## Substitution energy search among silicon-doped crystals

Task: find which of 12 silicon-doped crystals has a substitution energy of 1.441 eV, within 0.200 eV. Substitution energy calculated one candidate at a time with r2SCAN+rVV10 in the unnamed plane-wave code. Candidates with their change in volume per atom, as calculated before:

| candidate | crystal structure | defect | change in volume (%) |
|---|---|---|---|
| PbTiO3 | P4mm | Si-doped, cell of 40 atoms | 1.2 |
| PdGeS3 | C2/m | Si-doped, cell of 30 atoms | -0.5 |
| In2O3 | R-3c | Si-doped, cell of 30 atoms | -2.7 |
| InS | Pnnm | Si-doped, cell of 32 atoms | 4.7 |
| AlGa2In3N6 | Cm | Si-doped, cell of 36 atoms | -0.6 |
| Ge3Sb2Se6 | R3m | Si-doped, cell of 33 atoms | -1.6 |
| LiNbO3 | R3c | Si-doped, cell of 40 atoms | -0.4 |
| Ca2SnO4 | Pbam | Si-doped, cell of 28 atoms | -3.8 |
| GaN | zinc blende | Si-doped, cell of 54 atoms | 0.0 |
| GaAlAs2 | Cm | Si-doped, cell of 36 atoms | -0.3 |
| YC2 | I4/mmm | Si-doped, cell of 24 atoms | 2.5 |
| Ga4CdO7 | C2/c | Si-doped, cell of 24 atoms | -0.3 |

Previous results for silicon-doped crystals: larger change in volume per atom, mostly higher substitution energy. Used to order the candidates.

1. First candidate: Si-doped PdGeS3. Substitution energy: -0.985 eV.
2. Below target, so larger change in volume per atom next: Si-doped YC2, change in volume per atom 2.5 %, gives 1.932 eV.
3. Linear estimate puts the change in volume per atom at about 2.0 %, so Si-doped PbTiO3 (1.2 %) is next. It gives 0.897 eV.

Search closed without a match. From the results so far and the rule guiding the search, the wanted crystal should have a change in volume per atom between 1.2 % and 2.5 %. None of the untried candidates falls in that range. Closest result: Si-doped YC2, at 1.932 eV. Stopped after three runs.